Which of 11 crystals of space group P2_1 has a longitudinal speed of sound of 5.6 km/s, within 0.1 km/s? Candidates are calculated one after another with r2SCAN, run in the unnamed code. Known volume per atom of the candidates, from previous calculations:

| candidate | volume per atom (Å³) |
|---|---|
| Co2SiGe | 11.25 |
| Mn2SiGe | 12.65 |
| YNbO4 | 11.99 |
| HfSiN2O | 15.49 |
| Ru2SiGe | 13.67 |
| GeSn | 25.92 |
| Re2SiGe | 14.13 |
| ZrSiN2O | 15.69 |
| SiGeN2O | 12.81 |
| NiRuSi2 | 12.00 |
| SiSn | 24.21 |

The choice was guided by earlier results for crystals of space group P2_1: where the volume per atom is larger, the longitudinal speed of sound is mostly lower. Re2SiGe is calculated first. Its longitudinal speed of sound comes out as 5.1 km/s. Too low. Next comes YNbO4, whose volume per atom is smaller (11.99 Å³). Result: 6.6 km/s. A straight line through the last two points meets the target at a volume per atom of about 13.42 Å³. Ru2SiGe is taken as nearest, at 13.67 Å³, and gives 6.0 km/s. The search ends without a match. From the results so far and the rule of the search, the wanted crystal should have a volume per atom between 13.67 Å³ and 14.13 Å³, but none of the untried candidates falls in that range. The closest result was that of Ru2SiGe, at 6.0 km/s.